The strain along [001] under uniaxial stress that gives Ca3SbN (Pm-3m) a chosen volume per atom

The question here is at which strain along [001] under uniaxial stress the volume per atom of Ca3SbN (Pm-3m) reaches 21.70 Å³, within 0.02 Å³. It is answered with LDA calculations in VASP. Calculations for this entry are available only at -1.6, -0.8, 0, +0.8 and +1.6 %.

At 0 %, the starting point, the calculation yields 21.45 Å³.

Given that stretching a crystal usually gives it more volume, a result that is too low calls for a move toward +1.6 %. The run there gives 21.69 Å³. The result lies within the allowed deviation from the target, so the search ends after two runs.